Here we want to know what biaxial strain in the (001) plane brings the mean nearest-neighbour distance of Zn2CdO3 (Imm2) to 1.9983 Å, within a tolerance of 0.0004 Å. Each step is a calculation with PBEsol using the unnamed code. Keep in mind that runs can only be done at the following settings: -1.5, -0.75, 0, +0.75 and +1.5 %.

At 0 %, the first run comes out at 2.0005 Å. So far the value is too high. Since stretching a crystal usually moves its atoms apart, the next setting should lie on the side this points to, so we try -0.75 %. It gives 1.9984 Å. The run at -0.75 % gives 1.9984 Å, close enough to 1.9983 Å. We can stop here after two runs.